Searching among crystals that contain lanthanum for a crystal with a chosen formation energy

Target for this search: a formation energy of -3.282 eV/atom, within 0.100 eV/atom, among 15 crystals that contain lanthanum. Candidates are calculated in turn with r2SCAN in the unnamed code.

The mean atomic mass is already known for each candidate and is listed below.

\begin{tabular}{lr}
\hline
candidate & mean atomic mass (u) \\
\hline
LaAs (NiAs type) & 106.92 \\
La3Au3As4 (I-43d) & 130.73 \\
LaTaSiGeO8 (I-4m2) & 45.71 \\
LaNiBN (P4/nmm) & 55.60 \\
LaIrGe3 (I4mm) & 109.80 \\
LaTaO4 (P2/c) & 63.98 \\
LaTaO4 (I-4m2) & 63.98 \\
La3Au4 (R-3) & 172.09 \\
La2Ti3AuSi4 (P-4m2) & 73.07 \\
LaY2Cu3O6 (C2/m) & 50.28 \\
La2SeNF (C2/m) & 77.96 \\
CsLaZr2O6 (Amm2) & 55.03 \\
KLaTi2O6 (Fm-3m) & 36.97 \\
LaInPb (I4\_1md) & 153.64 \\
LaSbO4 (Cmc2\_1) & 54.11 \\
\hline
\end{tabular}

The choice of candidates draws on earlier results for crystals that contain lanthanum, in which those with a higher mean atomic mass mostly show a higher formation energy.

For the first candidate, LaSbO4, the formation energy comes out at -2.568 eV/atom.

Since the result is above the target, KLaTi2O6 is chosen next for its lower mean atomic mass of 36.97 u. Its result is -3.303 eV/atom.

With -3.303 eV/atom, KLaTi2O6 meets the target after two runs.